### Which of the crystals that contain mercury has the wanted mean nearest-neighbour distance

The question here is which of 12 crystals that contain mercury has a mean nearest-neighbour distance of 2.862 Å, within 0.006 Å. The mean nearest-neighbour distance is calculated with Stillinger-Weber in LAMMPS, one candidate at a time.

The following table lists the known mean atomic mass of each candidate.

```
candidate       structure  mean atomic mass (u)
Zn3HgTe4           P6_3mc                   113
Zn3HgTe4             P3m1                   113
Zn4Hg5Te6S3            P1                   118
Hg7Se3S4              R3m                   126
Hg4Te2SeS             R3m                   146
Hg3Te2S              P3m1                   148
Zn4HgTe5             Imm2                   110
Zn2CdHgTe2Se2        Pmm2                   107
HgTe               P6_422                   164
Zn2Cd2Hg2Se3S3         Pc                    91
Zn2Cd2HgTe5            Cm                   119
Cd4Hg2Se5S           P3m1                   106
```

The choice is guided by what earlier results show for crystals that contain mercury: where the mean atomic mass is higher, the mean nearest-neighbour distance is mostly larger as well. The first candidate is Zn4Hg5Te6S3, whose mean nearest-neighbour distance comes out at 2.558 Å. Since the value falls short of the target, HgTe was taken next because of its higher mean atomic mass of 164 u. The result is 2.865 Å. This is the crystal we were looking for, and the search ends here.